Among 11 crystals that contain silicon, one with a mean nearest-neighbour distance of 1.754 Å (tolerance 0.030 Å) is sought. Candidates are calculated one by one using LDA in CP2K 2026.2.

The mean atomic mass is already known for all candidates and is listed as follows.

\begin{tabular}{lrr}
\hline
candidate & structure & mean atomic mass (u) \\
\hline
Si4Ge7Sn & Cm & 62 \\
Zn2SiGeSb4 & Pc & 90 \\
CoSi & P2\_13 & 44 \\
SiSe2 & Ibam & 62 \\
Ni6Si2Ge & P-6 & 53 \\
Zr2SiGe & Pmn2\_1 & 71 \\
ZnSiN2 & P3m1 & 30 \\
Si3Ge6SnPb2 & P31m & 88 \\
GeSiC2 & P3m1 & 31 \\
RbLaSi4 & C222\_1 & 56 \\
InSi & I-4m2 & 71 \\
\hline
\end{tabular}

Guiding rule, from earlier results for crystals that contain silicon: the mean atomic mass and the mean nearest-neighbour distance mostly rise together, so a higher mean atomic mass points to a larger mean nearest-neighbour distance. The first candidate is Si4Ge7Sn. Its mean nearest-neighbour distance comes out as 2.386 Å. This is too high, so a crystal with a lower mean atomic mass is next: ZnSiN2, with 30 u. It gives 1.766 Å. This is the crystal that was looked for, and the search ends.